**Screening crystals of space group P3m1 for a given mean nearest-neighbour distance**

This section searches 13 crystals of space group P3m1 for one with a mean nearest-neighbour distance of 2.063 Å within 0.030 Å. Each candidate's mean nearest-neighbour distance is calculated in turn with PET-OMat-S, using UPET. The search is guided by the mean atomic mass, which is already known for all candidates:

| candidate | mean atomic mass (u) |
|---|---|
| AlCuPt2 | 120.2 |
| Cd2HgSe2S | 102.6 |
| Cd2Hg2TeS3 | 106.2 |
| Al3Sb2As | 66.6 |
| Mg7CdTe2S6 | 45.6 |
| ScCuTe2 | 90.9 |
| Ga2InBN4 | 40.1 |
| SnPb7 | 196.1 |
| Mg4TeS3 | 40.1 |
| NbVN | 52.6 |
| AlGa5P6 | 46.8 |
| CuInS2 | 60.6 |
| Sc2InBN4 | 33.9 |

In earlier work on crystals of space group P3m1, those with a higher mean atomic mass were mostly found to have a larger mean nearest-neighbour distance. Candidates are picked with this in mind.

SnPb7 is taken first, and its mean nearest-neighbour distance is 3.011 Å. The result lies above the target. The next choice, CuInS2, has a lower mean atomic mass of 60.6 u and gives 2.372 Å. With the value above the target, a candidate with a lower mean atomic mass is needed, and Sc2InBN4 (33.9 u) gives 1.916 Å. The value falls short of the target, so the next candidate should have a higher mean atomic mass. NbVN, at 52.6 u, gives 2.071 Å. This crystal is therefore the one being looked for.